Goal: a density of 10.85 g/cm³ for TaNbN2 (Pm), within 0.03 g/cm³, by adjusting the share of N replaced by C. Calculations: PBE, VASP 6.6.1. I have 0, 16.7, 66.7, 83.3 and 100 % to choose from when setting up runs, and nothing in between.

I started at 66.7 %, which gives 10.33 g/cm³. That is too low, and one run does not show which way to go, so I tried 83.3 %. It gives 10.31 g/cm³. That step went the wrong way, so I tried 16.7 %, on the other side. It gives 10.73 g/cm³. Right direction, not far enough yet. Next is 0 %, giving 10.85 g/cm³. That is within the tolerance, so the search ends here.